We used GPAW with HSE06@PBE to work out which thickness of a film with (100) faces gave AlInAsP (Pmn2_1) an ionisation energy of 6.01 eV, allowing 0.01 eV either way. The structures we used had already been relaxed with r2SCAN, a different method from the one used here. Only the settings 4.1, 6.1, 8.2 and 10.2 Å are admissible for the calculations.

We opened with a run at 10.2 Å. It returned 5.74 eV.
That first run, at the outermost setting, gave a value that was too low. Nothing lay past it, so we went the other way to 6.1 Å, and the result was 5.80 eV.
The direction was right, but we had not gone far enough. We continued to 4.1 Å, which came out at 6.01 eV.
This was close enough to 6.01 eV, so no further runs were needed.

Here are all the runs we just went through, in the order we did them.

```
thickness (Å)  ionisation energy (eV)
10.2                             5.74
6.1                              5.80
4.1                              6.01
```